# Searching among crystals that contain gadolinium for a set value of volume per atom

The question is which of 8 crystals that contain gadolinium has a volume per atom of 22.2 Å³, within 0.4 Å³. The volume per atom is calculated one candidate at a time with PBEsol in VASP.

The known mean atomic mass of each candidate is given in the following table.

```
candidate	structure	mean atomic mass (u)
GdAlO3	C2/m	46
GdGa	CsCl type	113
GdO	zinc blende	87
LaGdB12	Fm-3m	30
GdAgSeO	I4_1md	90
GdYP2	R-3m	77
GdCo2Ge2	I4/mmm	84
LiGdSe2	R-3m	81
```

The choice of candidates follows a trend seen in earlier results for crystals that contain gadolinium. In these, a higher mean atomic mass usually comes with a larger volume per atom. The calculation for GdAgSeO comes first. It yields 19.0 Å³. This is too low. A crystal with a higher mean atomic mass is next: GdGa, with 113 u. It gives 22.4 Å³. This is the crystal that was looked for. No further candidates need to be checked.